Dependence of the lattice parameter b of Ga4BiAs3 (Pmm2) on pressure

For Ga4BiAs3 (Pmm2), we seek the pressure at which the lattice parameter b comes to 7.9909 Å within 0.0100 Å, using PBEsol calculations in GPAW 26.7.0. Calculations are available only at 0, 2, 4, 6 and 8 GPa, so the answer must be chosen from these settings.

In the first run, at 0 GPa, the value obtained is 8.2731 Å. It is known that pressure usually shortens the lattice parameters. The present value is too high, so the search moves to 2 GPa and obtains 8.1898 Å. A linear estimate from the last two results puts the target at about 6.8 GPa, so the run is made at 6 GPa, the closest setting available, and gives 8.0538 Å. A linear estimate places the target at about 7.9 GPa. At 8 GPa, the nearest available setting, the result is 7.9965 Å. This agrees with the target of 7.9909 Å within the tolerance, so the search ends after four runs.